# Finding the biaxial strain in the (0001) plane that gives VMoN2 (P6_3/mmc) a set in-plane stress

We calculate the in-plane stress of VMoN2 (P6_3/mmc) with MACE-MPA-0 in MACE at several values of the biaxial strain in the (0001) plane until it equals −12.278 GPa within 1.000 GPa. Runs can be made at -1.6, -0.8, +0.8 and +1.6 % only.

A first run at +1.6 % yields 9.834 GPa.

The current value is too high. As more stretching needs more tensile stress, −0.8 % is the setting to try next. It gives −5.867 GPa.

Drawing a straight line through the last two results gives roughly −1.78 %. The closest setting, −1.6 %, yields −12.354 GPa.

This is within the tolerance of the target, so the search ends.